The volume per atom of SnSeS (P3m1) depends on the biaxial strain in the (0001) plane. We look for the biaxial strain in the (0001) plane at which it equals 22.78 Å³, within 0.05 Å³. All runs use SevenNet-0+D3(BJ) in SevenNet. Only the settings -2.4, -1.2, 0, +1.2 and +2.4 % are available for the calculations.

The first run is at 0 %. It gives 23.24 Å³.

Physics helps here: stretching a crystal usually gives it more volume. The current value is too high. So we move to -2.4 %. Its result is 22.77 Å³.

This lies within the tolerance, so we are done.

For exactly 22.78 Å³, interpolation between the runs suggests about -2.35 %.